### Finding the biaxial strain in the (0001) plane that gives ScInO3 (P6_3/mmc) the wanted band gap

Here the target is a band gap of 2.49 eV for ScInO3 (P6_3/mmc), within 0.01 eV, and the quantity we vary is the biaxial strain in the (0001) plane. Calculations are done with PBEsol in Quantum ESPRESSO. Keep in mind that calculations are available only at -0.75, 0, +0.75 and +1.5 %, so the answer has to be one of these settings.

The calculation at 0 % comes out at 2.39 eV.

The value is below the target. With only one point we cannot yet tell the direction, so we try -0.75 %, which gives 2.49 eV. That is within the tolerance, which ends the search after two runs.